Here the goal is a band gap of 1.4 eV, to within 0.2 eV, and the candidates are 9 crystals that contain potassium. Using PBE in Quantum ESPRESSO 7.5, we calculate them one at a time. From previous calculations, the candidates have these values of formation energy:

| candidate | formation energy (eV/atom) |
|---|---|
| K2TaNbO6 (Fm-3m) | -2.59 |
| KCl (rock salt) | -2.00 |
| K2AgSbCl6 (Fm-3m) | -1.25 |
| KLuSn2O6 (Amm2) | -1.96 |
| K4Br3Cl (Pm-3m) | -1.88 |
| KSn2Br5 (I4/mcm) | -1.13 |
| KNbH3 (cubic perovskite) | 0.23 |
| RbKLa2S4 (C2/m) | -1.92 |
| KNaNbSe2 (P3m1) | -0.65 |

Earlier results for crystals that contain potassium offer a useful guide: those with a higher formation energy mostly have a smaller band gap.

RbKLa2S4 goes first, and its band gap comes out at 2.7 eV. That is too high, so the next pick has a higher formation energy: K2AgSbCl6, at -1.25 eV/atom. It gives 1.3 eV. With this result, the search is over: this is the crystal we wanted, found after two runs.